This search looks for the share of Pt replaced by Au that brings the bulk modulus of Pt (fcc) to 294.68 GPa, to within 6.00 GPa, using PBEsol in Quantum ESPRESSO. Because runs can only be performed at 0, 25, 50, 75 and 100 %, the question comes down to choosing among these settings.

The first run, at 25 %, gives 260.62 GPa. The result lies below the target. To find out which way to go, a second run is made at 50 %, and it gives 230.33 GPa. The step took the value further from the target. Trying the other side, at 0 %, gives 292.79 GPa. This is within the tolerance of the target value, so no further runs are needed.